Searching crystals of two elements for a chosen band gap

Using PBE0+D3(BJ)-ATM in the unnamed plane-wave code, we will calculate the band gap of 8 crystals of two elements one by one until we find one at 4.404 eV, allowing a deviation of 0.100 eV. For the geometry, the structures were taken as relaxed earlier with PBEsol.

The following table shows the mean atomic mass of each candidate, known in advance.

```
candidate    structure  mean atomic mass (u)
SiC             P6_3mc                    20
SnO2          I4_1/amd                    50
Nb2O5             P2/m                    38
ZrO2          I4_1/amd                    41
SiC           wurtzite                    20
SiC                R3m                    20
SiC        zinc blende                    20
HfO2          I4_1/amd                    70
```

Here a trend helps: among crystals of two elements, a higher mean atomic mass mostly goes with a larger band gap, according to earlier results. This guides which candidate to try next.

We begin with SiC (zinc blende). Its calculated band gap is 2.953 eV. That falls short, so the next candidate is ZrO2, with a higher mean atomic mass of 41 u. Its result is 6.334 eV. That is too high, so next is a crystal with a lower mean atomic mass: Nb2O5, at 38 u. It gives 3.619 eV. After three runs, it is time to take stock. The rule behind the search, together with the results we have, places the wanted mean atomic mass between 38 u and 41 u. No candidate that is still untried lies in that range. Of everything computed, Nb2O5 came nearest, at 3.619 eV.